This section asks which pressure gives ZnGeN2 (R3m) a lattice parameter c of 15.5587 Å, within 0.0200 Å, and answers it with PET-OMAD-S+D3(BJ) calculations in UPET. Calculations can be done at 0, 3, 6 and 12 GPa and at no other setting.

A first calculation at 0 GPa yields 15.6760 Å.

It is known that pressure usually shortens the lattice parameters. With the current value too high, the search continues at 3 GPa, which yields 15.5877 Å.

Since the last step fell short, the next run goes further, to 6 GPa, and gives 15.5071 Å.

Both 3 GPa and 6 GPa miss 15.5587 Å, although the target lies between their results and no setting exists between them. The best available choice is 3 GPa, which gives 15.5877 Å. A linear estimate puts the crossing near 4.1 GPa.